We look for the strain along [100] under uniaxial stress at which CaCdS2O8 (Amm2) has a minimum direct gap of 3.958 eV, within 0.009 eV, and run PBEsol calculations in Quantum ESPRESSO to find it. For this question, the data set offers runs at -1.2, 0, +1.2 and +2.4 % and nowhere else.

We start at 0 % and obtain 4.075 eV.

The result exceeds the target. To learn which way to move, we add a run at +2.4 % and get 3.962 eV.

The result is close enough to the target, and no further run is needed.